The question here is at which strain along [100] under uniaxial stress the density of Sr2TaFeO6 (P4/mmm) reaches 6.579 g/cm³, within 0.005 g/cm³. We answer it with r2SCAN calculations in VASP. The available settings are limited to -1.6, -0.8, 0, +0.8 and +1.6 %.

Starting at 0 %, the result is 6.636 g/cm³. Our current value is too high, and stretching a crystal usually lowers its density. The search therefore moves to +0.8 %, which gives 6.609 g/cm³. A straight line through the last two runs reaches the target at about +1.69 %. The nearest setting available is +1.6 %, which gives 6.581 g/cm³. This lies within the tolerance around the target of 6.579 g/cm³, and the search stops after three runs.